The aim is to find the share of S replaced by Se that gives ZrHf2TeS5 (single layer) a lattice parameter a of 3.781 Å, within 0.002 Å. This is worked out with a series of calculations using PET-MAD-S 1.6 in UPET 0.3.1. Runs are possible at 0, 40, 60, 80 and 100 %, and at no other settings.

A first calculation at 80 % yields 3.789 Å. That lies above the target. To see which way to go, a second run is made at 40 %, and it gives 3.757 Å.

With the target caught between 40 % and 80 %, 60 % is the natural next step. It gives 3.777 Å. The target of 3.781 Å turns out to lie in a gap between two neighbouring settings, 60 % and 80 %. Neither result is within the tolerance, so no setting qualifies. The closer one is 60 %, with 3.777 Å, and a straight-line estimate between them places the target at about 67 %.